# Finding the strain along [001] under uniaxial stress at which Sn (I4_1/amd) reaches a target transverse strain

At which strain along [001] under uniaxial stress does the transverse strain of Sn (I4_1/amd) come to 0.25 %, within 0.02 %? This was determined from HSE06 calculations in the unnamed code. Within this study, runs can be made at -1, -0.5, +0.5 and +1 % and at no other setting.

At −0.5 %, the initial calculation yields 0.14 %. At this stage the result was too low. It is known that a crystal that is stretched in one direction usually shrinks across it, so −1 % was chosen next, giving 0.24 %. This lies within the tolerance, and the search for 0.25 % ended after two runs.